For Pd (fcc), the lattice parameter a depends on the share of Pd replaced by Au. The aim is to find the setting that gives 4.0971 Å within a tolerance of 0.0100 Å, and PBE calculations in VASP are used for this. It is assumed that runs are possible at 0, 25, 50, 75 and 100 % and at no other settings.

A starting value of 4.0464 Å is obtained at 50 %. A value below the target is obtained, and a second point is needed to see the trend. At 100 %, the result is 4.1580 Å. A straight-line estimate from the last two runs gives approximately 73 %. The nearest possible setting, 75 %, is taken, and a value of 4.1000 Å results. The target of 4.0971 Å is thus met within the tolerance, and the search is complete after three runs.